## Candidates for a target minimum optical phonon frequency among crystals of space group Cm

The task is to find which of 9 crystals of space group Cm has a minimum optical phonon frequency of 37.0 cm⁻¹, within 2.0 cm⁻¹. Single-candidate runs with PBEsol in GPAW are used. The candidates and their bulk modulus, taken from earlier calculations:

| candidate | bulk modulus (GPa) |
|---|---|
| AlGa3SbAs3 | 65.77 |
| Al2InBiP2 | 63.92 |
| ZnBeTeS | 68.04 |
| Al2InAsP2 | 75.69 |
| In4SbAsP2 | 55.23 |
| Al2InSbP2 | 68.39 |
| TaNbP4 | 171.72 |
| Zn5HgTe6 | 49.63 |
| MgCd2HgSe4 | 50.06 |

Among crystals of space group Cm, a higher bulk modulus mostly goes with a higher minimum optical phonon frequency, according to earlier results. The choice of the next candidate follows this trend.

The search begins with ZnBeTeS, for which the calculated minimum optical phonon frequency is 51.0 cm⁻¹. The value is above the target. The next candidate, MgCd2HgSe4, has a lower bulk modulus (50.06 GPa) and gives 26.0 cm⁻¹. Linear estimate from the last two points: target at a bulk modulus of about 57.97 GPa. Closest remaining candidate: In4SbAsP2, at 55.23 GPa. Result: 36.9 cm⁻¹. This crystal satisfies the tolerance for the target value 37.0 cm⁻¹, which ends the search after three runs.